The aim is to find, among 12 crystals of four elements, one with a formation energy of −2.81 eV/atom, within 0.10 eV/atom. Candidates are calculated one by one with r2SCAN in VASP.

Candidates and their volume per atom, from prior calculations:

```
candidate    structure  volume per atom (Å³)
TiTaNbRu3         Amm2                  15.3
Mg2ScTaO6       P4/mmm                  12.5
Cd4SiSnO8        F-43m                  12.9
Mg5Zn3Se4S4         Cm                  23.1
ZnInPTe            R3m                  27.1
BaCaNb2O6       P4/mmm                  13.3
Sr2HfTiO6         Pmm2                  13.0
Hf2NiPt5Si8         Pm                  15.8
RbIn2AgBr8         P-1                  31.6
La2Sc2N3F3          Pm                  15.2
Cu4SiSn3P8          C2                  20.1
HfGeSnC            R3m                  19.7
```

In earlier results for crystals of four elements, the formation energy is mostly higher when the volume per atom is larger. This is used to choose the next candidate.

For HfGeSnC, the first candidate, the formation energy comes out as 0.44 eV/atom.

This is too high, so the next candidate has a smaller volume per atom: Mg2ScTaO6, with 12.5 Å³. It gives −2.74 eV/atom.

This is the crystal that was looked for, after two runs.